The task is to find the biaxial strain in the (010) plane at which the strain normal to the plane of AlAgSeS (Cc) reaches 0.76 %, within 0.10 %. Calculations with PBE in VASP answer it. Settings are fixed in advance. They are -1.5, -0.75, +0.75 and +1.5 %, and runs are possible at these only.

The opening run uses -1.5 %. It yields 1.44 %. So far the result is too high. Since a crystal that is stretched in a plane usually gets thinner across it, the search moves to -0.75 %. That run gives 0.71 %. This is within the tolerance. The search ends.